Calculations with r2SCAN, performed in VASP, were used to establish at which biaxial strain in the (010) plane the mean nearest-neighbour distance of MnSiN2 (Pna2_1) came to 1.8241 Å within a tolerance of 0.0004 Å. No settings other than -1, -0.5, 0, +0.5 and +1 % could be used for the runs.

The search began at -0.5 %, where the result was 1.8262 Å.

The current value was too high, and because stretching a crystal usually moves its atoms apart, the search turned to the side this implied. At -1 % the result was 1.8243 Å. As this was within the tolerance, the search stopped at that point.